**Finding the strain along [0001] under uniaxial stress that gives AlAs (wurtzite) a target uniaxial stress**

At which strain along [0001] under uniaxial stress does the uniaxial stress of AlAs (wurtzite) reach −1.327 GPa, within 0.300 GPa? This is answered here by calculations with PET-MAD-S 1.6 in UPET. For reference, the available settings are -2, -1, +1 and +2 %, and no others.

We begin at +2 %, which gives 2.635 GPa. A value that is too high calls for a change of setting, and more stretching needs more tensile stress. The next choice is −1 %, with a result of −1.417 GPa. This falls within the tolerance, so the search is complete.